# Search among crystals that contain boron for a crystal with a given band gap

Candidates from 10 crystals that contain boron are calculated one by one with PBE+D3(BJ) in VASP until one has a band gap of 2.101 eV within 0.100 eV. From earlier calculations, the candidates have the following volumes per atom.

```
candidate  structure  volume per atom (Å³)
BNO2            Pmm2                 8.844
In3B5Sb8        P3m1                21.198
InB2Sb3        P-6m2                22.675
AlB3N4         P-4m2                 6.896
InB6N7          Fmm2                 9.887
Al2GaBN4          Cm                 9.451
AlBN2          P-3m1                12.237
InBSb2            R3                24.285
ScBP2          P-3m1                13.838
AlB2Sb3        P-3m1                20.462
```

The choice uses the trend found earlier for crystals that contain boron: a larger volume per atom mostly comes with a smaller band gap.

InB2Sb3 comes first and gives 0.000 eV.

Since the result is too low, we turn to a smaller volume per atom and take ScBP2 (13.838 Å³). It gives 0.000 eV.

Being too low, the result calls for a smaller volume per atom. AlB3N4, with 6.896 Å³, gives 3.299 eV.

A straight line through the last two points gives a volume per atom of about 9.417 Å³. We take Al2GaBN4, whose volume per atom of 9.451 Å³ is nearest among those left, and obtain 2.958 eV.

The value exceeds the target, so AlBN2, with a larger volume per atom of 12.237 Å³, comes next and gives 2.104 eV.

The search therefore ends here, with this crystal as the one sought.